Using r2SCAN+D4 in the unnamed plane-wave code, we calculate the band gap of 11 crystals that contain oxygen one at a time until one reaches 7.40 eV, within 0.20 eV.

Below we list the mean atomic mass of the candidates, known beforehand.

```
candidate         structure  mean atomic mass (u)
BiVO4              I4_1/amd                  54.0
SiO2                   C2/c                  20.0
BaSnO3     cubic perovskite                  60.8
AgNO3                   R3c                  34.0
Nb2O5                  C2/m                  38.0
BaZrO3     cubic perovskite                  55.3
PbZrO3                 Amm2                  69.3
Nb2O5                  C2/c                  38.0
NaIO3                  Pnma                  39.6
LiNbO3                  R-3                  29.6
BeSO4                   I-4                  17.5
```

For crystals that contain oxygen, earlier results link a higher mean atomic mass to a smaller band gap in most cases. We let this steer the search.

1. Our first choice, BaSnO3, yields 1.65 eV.
2. Too low. A lower mean atomic mass should help, so we try BeSO4 (17.5 u) and get 7.96 eV.
3. We fit a straight line to the last two results and read off a mean atomic mass of about 21.3 u. Next is SiO2, whose mean atomic mass of 20.0 u is closest. It gives 6.69 eV.

With a target of 7.40 eV, the results and the search rule bound the mean atomic mass below by 17.5 u and above by 20.0 u. No untried candidate lies within these bounds, so the search stops after three runs without a result. The closest result is that of BeSO4, 7.96 eV.